### Locating a chosen minimum optical phonon frequency among crystals of the Cu3Au type that contain indium

Among 10 crystals of the Cu3Au type that contain indium, we look for one whose minimum optical phonon frequency comes to 56 cm⁻¹, allowing 2 cm⁻¹. The minimum optical phonon frequency is obtained with MACE-MPA-0 in MACE, candidate by candidate. The table that follows lists the mean nearest-neighbour distance of each candidate, taken from earlier calculations.

```
candidate  mean nearest-neighbour distance (Å)
InAg3                                   2.9948
AlIn3                                   3.2643
InNi3                                   2.6447
InPt3                                   2.8682
InCu3                                   2.7315
Al3In                                   2.9867
CaIn3                                   3.3446
InIr3                                   2.8161
InSn3                                   3.3864
ScIn3                                   3.2074
```

For crystals of the Cu3Au type that contain indium, earlier results link a larger mean nearest-neighbour distance to a lower minimum optical phonon frequency in most cases. The choice of the next candidate follows this rule. The search starts with InNi3. Its minimum optical phonon frequency is 120 cm⁻¹. Being too high, the value points to a larger mean nearest-neighbour distance. Accordingly, AlIn3 (3.2643 Å) is calculated next, giving 56 cm⁻¹. With this result inside the tolerance, the search among the crystals stops here.